The mean nearest-neighbour distance of RbErO2 (R-3m) should come to 2.495 Å, give or take 0.002 Å. We vary the biaxial strain in the (001) plane and compute the mean nearest-neighbour distance with PBE in the unnamed plane-wave code. The search is limited to -1, 0, +1 and +2 %. Runs at other settings are not possible.

A first calculation at 0 % returns 2.470 Å. So far the result is too low. We know that stretching a crystal usually moves its atoms apart. This points to +2 %, which gives 2.494 Å. The result meets the tolerance. We stop here.